**Identifying a crystal with a prescribed formation energy among crystals of space group P2_1**

To find a crystal among 11 crystals of space group P2_1 whose formation energy equals -0.9676 eV/atom within 0.0400 eV/atom, we calculated the formation energy candidate by candidate using LDA in VASP 6.6.1.

Values of the mean nearest-neighbour distance for all candidates are available from earlier calculations and are listed below.

| candidate | mean nearest-neighbour distance (Å) |
|---|---|
| Mg2SiGeN4 | 1.84 |
| Zn2SiGeN4 | 1.83 |
| Hf2TeSO2 | 2.26 |
| GaFe2As | 2.31 |
| Pt2SiGe | 2.42 |
| ScGaInN3 | 1.99 |
| SiGeN2O | 1.69 |
| Pd4Ge2SnPb | 2.55 |
| Ni2SiGe | 2.35 |
| NiPdPt2Ge4 | 2.43 |
| Pd2SiGe | 2.46 |

Since earlier results for crystals of space group P2_1 show that a higher formation energy is mostly found where the mean nearest-neighbour distance is larger, the search was directed accordingly.

The search started with Pd4Ge2SnPb, whose formation energy comes out as -0.4590 eV/atom. As the value lies above the target, the search continued with GaFe2As, which has a smaller mean nearest-neighbour distance of 2.31 Å and gives -0.2488 eV/atom. The result for GaFe2As did not follow the expected trend and moved away from the target, a reminder that the mean nearest-neighbour distance is not all that matters. The search went on from there. As the value lies above the target, the search continued with ScGaInN3, which has a smaller mean nearest-neighbour distance of 1.99 Å and gives -0.9617 eV/atom. Its value matches the target of -0.9676 eV/atom within the tolerance, so this is the crystal that was sought.